This search looks for a crystal among 12 films with (11-20) faces whose electron affinity comes to 4.027 eV, to within 0.050 eV. Each is calculated in turn with optB86b-vdW in VASP. These calculations start from structures relaxed with PBE. Band gap of the candidates, from earlier calculations:

| candidate | crystal structure | film | band gap (eV) |
|---|---|---|---|
| LiGaTe2(11-20) | – | 11 Å, Te at the surface | 0.62 |
| La2SO2(11-20) | P-3m1 | 6.1 Å | 2.03 |
| Pb5TeS4(11-20) | R-3m | 4.3 Å | 1.58 |
| Li5Ga5Te8Se2(11-20) | – | 11 Å, Se at the surface | 0.68 |
| InN(11-20) | wurtzite | 9.0 Å | 0.35 |
| SiGe2Sn(11-20) | R3m | 8.4 Å, H-capped | 0.91 |
| ZnBeO2(11-20) | P3m1 | 8.9 Å | 2.38 |
| Al2InN3(11-20) | P3m1 | 9.8 Å | 1.10 |
| SiGe3(11-20) | P3m1 | 12.0 Å, H-capped | 0.85 |
| Ga5In10Sb4As11(11-20) | – | 11 Å, Sb at the surface | 0.53 |
| LaTiTaO6(11-20) | P312 | 10.5 Å | 2.82 |
| Ga2SbAs(11-20) | P3m1 | 8.4 Å | 1.03 |

Among films with (11-20) faces, earlier results link a larger band gap to a smaller electron affinity in most cases. The search uses this to pick the next candidate.

First candidate: La2SO2(11-20). Electron affinity: 2.149 eV. The result is below target, so InN(11-20), with a smaller band gap of 0.35 eV, is next. It gives 5.188 eV. The last two points, joined by a straight line, reach the target at band gap ≈ 0.99 eV. Next Ga2SbAs(11-20) (1.03 eV): 4.045 eV. This crystal meets the target within tolerance. The search stops here.